This example asks at which strain along [110] under uniaxial stress the uniaxial stress of AlNi (CsCl type) equals -1.62 GPa, to within 0.40 GPa. We answer it by calculations in UPET with PET-MAD-S 1.6. Calculations are available only at the following settings: -2, -1, +1 and +2 %.

A first run at +2 % yields 3.63 GPa. The value so far is too high. Since more stretching needs more tensile stress, the next setting should lie on the side this indicates, so we try +1 %. It gives 1.81 GPa. A linear estimate from the last two runs puts the target at about -0.9 %. The nearest setting we can use is -1 %, and it gives -1.87 GPa. This lies close enough to the target, and we stop here.